For Rb2NiO2 (I4/mmm), the share of Rb replaced by K is to be found at which the transverse speed of sound comes to 1.83 km/s ± 0.02 km/s. Each setting is calculated with SevenNet-0+D3(BJ) in SevenNet. The possible settings for a run are limited to 0, 25, 50, 75 and 100 %, so the answer has to be found among these values.

The first run, at 0 %, gives 1.71 km/s. The starting setting was the most extreme one available, and the value it produced was too low. It follows that the answer must lie among the settings on one side only. The next step therefore takes 50 %, with the result 2.01 km/s. A straight line through the last two runs reaches the target at about 20 %. The nearest available setting is 25 %, which gives 1.83 km/s. This value satisfies the tolerance, so the protocol stops at this point.

Each run mentioned above appears once in the table below, in the order of execution.

| share replaced (%) | transverse speed of sound (km/s) |
|---|---|
| 0 | 1.71 |
| 50 | 2.01 |
| 25 | 1.83 |